We want the biaxial strain in the (010) plane at which NbW2MoS8 (Pmm2) has a density of 6.48 g/cm³, give or take 0.02 g/cm³. The runs below use PBE+D3(BJ) in the unnamed plane-wave code. Only the following settings are available for the runs: -2, -1, 0, +1 and +2 %.

A first calculation at 0 % comes out at 6.38 g/cm³. The value so far is too low. Since stretching a crystal usually lowers its density, the next setting to try is −2 %, and that gives 6.60 g/cm³. A straight line through the last two runs reaches the target at about −0.9 %. The nearest available setting is −1 %, which gives 6.49 g/cm³. The result is within the tolerance around the target, which ends the search after three runs.